Selection from crystals of space group P6_3/mmc by minimum direct gap

Sought is the crystal among 12 crystals of space group P6_3/mmc with a minimum direct gap of 3.2 eV, within 0.1 eV. The minimum direct gap is calculated one candidate at a time with LDA in GPAW 26.7.0.

For each candidate, the formation energy from previous calculations is shown in the table below.

| candidate | formation energy (eV/atom) |
|---|---|
| YScO3 | -3.925 |
| ScInO3 | -2.837 |
| ScGaO3 | -3.027 |
| ScInSe3 | -0.956 |
| LuGaO3 | -3.019 |
| WSe2 | -0.613 |
| BaLiSb | -0.990 |
| BaCO3 | -2.473 |
| BaLiBi | -0.908 |
| MoSe2 | -0.736 |
| BaLiAs | -1.019 |
| KNbO2 | -2.532 |

Among crystals of space group P6_3/mmc, a higher formation energy has mostly been found together with a smaller minimum direct gap in earlier calculations, and the search is guided accordingly. For KNbO2, the first candidate, the minimum direct gap comes out as 1.5 eV. Since the value is too low, YScO3 is calculated next for its lower formation energy of -3.925 eV/atom. The result is 3.2 eV. With two runs made in total, this crystal is identified as the one sought.